This page records a search among 10 crystals that contain gallium for a bulk modulus of 22 GPa, with a tolerance of 5 GPa. Each candidate is calculated in turn with SevenNet-l3i5 in SevenNet.

The table below lists the formation energy for each candidate, taken from earlier calculations.

```
candidate,formation energy (eV/atom)
AlGa5PN5 (Cm),-0.4557
AlGa3Sb3P (P3m1),-0.1614
AlGa4InN6 (Cm),-0.5472
Ba2GaSbO6 (P4/mmm),-2.1258
GaInTeSe (P2/m),-0.3105
ScAl2GaO6 (Cm),-2.7591
Al5GaAs5P (P3m1),-0.2458
GaIn2Te2Se (P3m1),-0.3181
AlGa3TeSeS2 (P1),-0.5188
Ga5BiSb4 (R3m),-0.0926
```

The choice is guided by earlier results for crystals that contain gallium, in which candidates with a higher formation energy mostly have a lower bulk modulus.

Starting with Al5GaAs5P, the result is 80 GPa.

This is above the target, so we move to a crystal with a higher formation energy, namely Ga5BiSb4 (-0.0926 eV/atom), which gives 24 GPa.

The calculation for Ga5BiSb4 gives 24 GPa, which meets the target, so the search ends here after two runs.